Tuning the density of In4AsP3 (I2_12_12_1) by share of In replaced by Al

For In4AsP3 (I2_12_12_1), we seek the share of In replaced by Al at which the density equals 3.0 g/cm³ within 0.1 g/cm³, using PBE calculations in the unnamed code. For reference, the available settings are 0, 12.5, 62.5, 87.5 and 100 %, and no others.

A first run is made at 62.5 %. The result is 3.6 g/cm³. This is too high. One run does not show which way to go, so a second run is made at 100 %. It gives 2.7 g/cm³. A straight line through the last two runs reaches the target at about 88 %. The nearest available setting is 87.5 %, which gives 3.0 g/cm³. This falls within the tolerance, so the search is complete.